Band gap across crystals of space group C2 that contain arsenic and the search for a target value

We want to find, among 14 crystals of space group C2 that contain arsenic, one with a band gap of 1.0 eV, give or take 0.1 eV. I calculate the band gap with PBE in GPAW for one candidate after the other.

We already have the mean nearest-neighbour distance of each candidate from earlier calculations. I have listed them here:

| candidate | mean nearest-neighbour distance (Å) |
|---|---|
| Al3BiAs2O12 | 1.7528 |
| Nb4AsP3 | 2.5471 |
| Mg2Ge2As3P | 2.4548 |
| Al5Sb2AsP2 | 2.4643 |
| K2Na2SiGeAs4 | 2.7530 |
| Ta2Nb2AsP3 | 2.5444 |
| KNaGeAs2 | 2.7914 |
| GaInAs2 | 2.5433 |
| Nb6AsP5 | 2.5371 |
| Al3As2PO12 | 1.6742 |
| Al5Sb2As2P | 2.4855 |
| Al2B3As5 | 2.1803 |
| Al2Ga3InAs6 | 2.5014 |
| Zn2Ge2As3P | 2.4171 |

Earlier results for crystals of space group C2 that contain arsenic show that those with a larger mean nearest-neighbour distance mostly have a smaller band gap, so I used that to guide the choice.

The first candidate was Ta2Nb2AsP3, with a band gap of 0.0 eV.

Since the result is below the target, I moved to a smaller mean nearest-neighbour distance and took Al2B3As5 (2.1803 Å), which gave 1.0 eV.

That matches the target of 1.0 eV within the tolerance, so this is the crystal I was looking for. It took two runs to find it.